The maximum zone-centre phonon frequency without LO shift of In2SeS (single layer) versus the biaxial strain in its plane, and where it meets the target

To find the biaxial strain in its plane at which the maximum zone-centre phonon frequency without LO shift of In2SeS (single layer) comes to 284.7 cm⁻¹ (within 1.0 cm⁻¹), I ran PBEsol calculations in GPAW. As for the grid, it covers -1.2, 0, +1.2 and +2.4 % and nothing in between, since no other settings could be run.

The first run, at 0 %, gives 276.1 cm⁻¹. Since the value is too low and a single point gives no direction, I tried +1.2 % next, which gives 267.8 cm⁻¹. From a linear estimate through the last two runs, the target should be near -1.2 %. The closest available setting, -1.2 %, gives 284.2 cm⁻¹. That is within tolerance of the target, so the search stops here.